TiTaVSi6 (P2): the biaxial strain in the (100) plane that gives a density of 5.919 g/cm³ within 0.020 g/cm³ is sought. Each run uses PET-MAD-S 1.6 in UPET. We can compute at -1, 0, +1 and +2 %, and at no setting in between.

At 0 % the result is 6.122 g/cm³. As stretching a crystal usually lowers its density, a value that is too high calls for a step toward +2 %. That run gives 5.918 g/cm³. This is within tolerance of the target, so the search ends. An interpolation puts exactly 5.919 g/cm³ at roughly +1.99 %.